The question: which of 14 crystals of space group Cm that contain antimony has a shear modulus of 26 GPa, within 1 GPa? The shear modulus is calculated with PET-MAD-S 1.6 in UPET 0.3.1, for one candidate at a time.

We start from known values. Earlier calculations give the formation energy listed here for each candidate.

```
candidate     formation energy (eV/atom)
Al3GaSb3As                       -0.3108
Al2GaSb2P                        -0.3485
Ge4Sb2IBr                         0.0595
AlGa3Sb2As2                      -0.3171
Al6GaSbAs6                       -0.5249
Al2GaSb2As                       -0.3372
AlGaInBSb4                        0.0554
Al8GaInSb10                      -0.2539
In4SbP2N                         -0.1496
Ga2In2Sb2AsP                     -0.2409
Ga5SbAs2P2                       -0.4041
Al5Sb2As2P                       -0.4577
AlGaSbAs                         -0.3543
Al5SbAs3P                        -0.5407
```

Among crystals of space group Cm that contain antimony, a higher formation energy mostly goes with a lower shear modulus. We use this to choose the next candidate.

We begin with Ge4Sb2IBr. It gives 17 GPa. The result is below the target. We move to Ga2In2Sb2AsP, with a lower formation energy of -0.2409 eV/atom. Its result is 27 GPa. Ga2In2Sb2AsP gives 27 GPa, which meets the target of 26 GPa. That took two runs.